### Which pressure gives Mg2Ni (P6_222) the wanted lattice parameter c

Target: a lattice parameter c of 12.9301 Å ± 0.0400 Å for Mg2Ni (P6_222), by adjusting the pressure. Calculations: PBE, VASP. Only the settings 0, 5, 10, 15 and 20 GPa are available for runs.

A first run at 20 GPa yields 12.3591 Å.
Pressure usually shortens the lattice parameters. With the value so far too low, the search continues at 15 GPa, which yields 12.5150 Å.
A straight line through the last two runs reaches the target at about 1.7 GPa. The nearest available setting is 0 GPa, which gives 13.1973 Å.
The last two runs, joined by a straight line, point to about 5.9 GPa. The closest setting we can use is 5 GPa, giving 12.9162 Å.
This is within tolerance: 5 GPa gives 12.9162 Å against a target of 12.9301 Å, after four runs.

The table below lists all runs described above, in the order in which they were made.

| pressure (GPa) | c (Å) |
|---|---|
| 20 | 12.3591 |
| 15 | 12.5150 |
| 0 | 13.1973 |
| 5 | 12.9162 |